Finding a crystal of chosen ionisation energy among sheets that contain antimony

Calculations with rev-vdW-DF2 in VASP 6.6.1 are run on one candidate at a time to find which of 9 sheets that contain antimony has an ionisation energy of 5.00 eV, within 0.02 eV. For each candidate, the mean nearest-neighbour distance from earlier calculations is as follows.

```
candidate,form,mean nearest-neighbour distance (Å)
GeBiSbTe4,2 layers,3.0239
Ge2Sb2Se5,2 layers,2.8103
BiSbSe3,"turned 180°, Se over Sb",2.8777
SnBiSbTe4,"turned 180°, Te over Sb",3.0962
CoSbS3,2 layers,2.3214
SbAsO4,2 layers,1.7732
BiSb3Te6,single layer,3.0390
Bi2Sb2Te5S,single layer,2.9890
Sb6Te7Se2,single layer,2.9373
```

The choice is guided by earlier results for sheets that contain antimony: where the mean nearest-neighbour distance is larger, the ionisation energy is mostly lower. Starting with BiSbSe3, the calculated ionisation energy is 5.61 eV. The last result is too high, so a crystal with a larger mean nearest-neighbour distance comes next: BiSb3Te6, at 3.0390 Å. It gives 5.27 eV. That is too high. The next candidate has a larger mean nearest-neighbour distance: SnBiSbTe4 (3.0962 Å), which gives 5.00 eV. The result is close enough to the target, and the search among crystals stops here.